Finding the biaxial strain in the (0001) plane that gives GaAl3As4 (R3m) a wanted density

Here we search for the biaxial strain in the (0001) plane that gives GaAl3As4 (R3m) a density of 4.17 g/cm³, within 0.01 g/cm³, using PBEsol in Quantum ESPRESSO. Only the settings -3, -2, -1 and 0 % are available for runs.

At 0 %, the first result is 4.10 g/cm³. The value is too low. Since stretching a crystal usually lowers its density, the next setting to try is −2 %, which gives 4.23 g/cm³. A straight line through the last two runs reaches the target at about −1.1 %. The nearest available setting is −1 %, which gives 4.16 g/cm³. The result is within the tolerance, so no more runs are needed. The search took three runs.